We search for the strain along [0001] under uniaxial stress at which the maximum zone-centre phonon frequency without LO shift of Ga2PN (P3m1) reaches 564 cm⁻¹ within 2 cm⁻¹, using PET-MAD-S 1.6 calculations in UPET 0.3.1. The available settings are limited to -1.2, 0, +1.2 and +2.4 %.

Our starting point is +2.4 %, with a result of 557 cm⁻¹. Since the first run starts from the edge of the range and gives too low a value, the search can only move one way. The run with 0 % follows and gives 575 cm⁻¹. A straight line through the last two runs reaches the target at about +1.5 %. The nearest available setting is +1.2 %, which gives 564 cm⁻¹. This value is within the tolerance, which ends the search.